I was looking for one among 10 crystals that contain phosphorus with a minimum direct gap of 6.689 eV, to within 0.200 eV. Each candidate was calculated in turn in the unnamed plane-wave code using HSEsol. Before these runs, the structures had already been relaxed with PBE.

Each candidate's mean atomic mass was known in advance and is given here.

```
candidate         mean atomic mass (u)
SrHgPBr (Pmm2)                    99.8
AlGa4P5 (I-4m2)                   46.1
ScPO4 (I-4)                       23.3
In2AsP (R3m)                      83.9
Y2TaPO8 (Cm)                      43.1
Ti2InNi2P (R3m)                   59.8
Ga5As2P3 (R3m)                    59.1
Ti2AlNi2P (R3m)                   45.2
GaIn2P3 (Cm)                      65.4
Al2Ga2AsP3 (R3m)                  45.2
```

For crystals that contain phosphorus, a higher mean atomic mass had mostly gone with a smaller minimum direct gap in earlier results. I chose candidates with that in mind. My first pick was Ti2AlNi2P, with a result of 0.662 eV. The result was below the target, so the next candidate needed a lower mean atomic mass. I chose ScPO4 (23.3 u), which gave 6.808 eV. That was within the tolerance of the target, so this crystal was the one I was looking for.